Among 8 crystals of space group P-43m, we look for one whose lattice parameter a lies within 0.060 Å of 5.545 Å. The calculations use LAMMPS at the Tersoff level, one candidate at a time. The table below gives the known mean atomic mass of every candidate.

```
candidate,mean atomic mass (u)
SiC7,14
SiGe7,67
Si3Ge5,56
Si7Ge,34
Si5C3,22
Si7C,26
Si3C5,18
Si5Ge3,45
```

In earlier results for crystals of space group P-43m, crystals whose mean atomic mass is higher mostly have a lattice parameter a that is larger as well. This trend steers the search.

1. For the first candidate, Si7Ge, the result is 5.459 Å.
2. The result lies below the target. We therefore move to a higher mean atomic mass and try Si5Ge3 (45 u), which gives 5.514 Å.

With this result inside the tolerance, the crystal sought has been found.